# Finding the biaxial strain in the (001) plane that gives Hg4GeS6 (Cc) a target in-plane stress

The aim is to find the biaxial strain in the (001) plane at which Hg4GeS6 (Cc) has an in-plane stress of -0.961 GPa (tolerance 0.090 GPa). Calculations were run with PBE in VASP 6.6.1. The available settings are limited to -1.5, -0.75, +0.75 and +1.5 %.

Starting at -0.75 %, the value obtained is -0.469 GPa. The value so far is too high. Since more stretching needs more tensile stress, the next run used -1.5 %, which gave -0.978 GPa. This meets the target within the tolerance, and the search finished after two runs.